## Finding the pressure that gives ZnGeO3 (R-3) a chosen minimum direct gap

The question here is which pressure brings the minimum direct gap of ZnGeO3 (R-3) to 2.741 eV within 0.009 eV. It is answered with PBE calculations in FLEUR. Before these calculations, the structures were relaxed with a different method, PBEsol. The choice is limited to 0, 1.5, 3 and 4.5 GPa, because runs were possible only at these settings.

At 0 GPa, the first calculation gives 2.620 eV.

With the first run at the limit of the range and its value too low, only the settings on the far side were left to try. 3 GPa came next and gave 2.742 eV. The difference from the target is within the tolerance, and the search was complete after two runs.